We want the volume per atom of Ni7PdSi4Ge4 (Pm) to come to 13.159 Å³, give or take 0.010 Å³, and we look for the biaxial strain in the (001) plane that does this. Each run is an r2SCAN calculation in the unnamed plane-wave code. Our choice is restricted to 0, +0.75, +1.5 and +2.25 %, because these are the only settings at which a run can be done.

We begin with 0 %, which gives 12.967 Å³.

The value so far is too low. Since stretching a crystal usually gives it more volume, the next run uses +1.5 %, which gives 13.156 Å³.

With 13.156 Å³ at +1.5 %, we are within range of 13.159 Å³, and the search ends after two runs.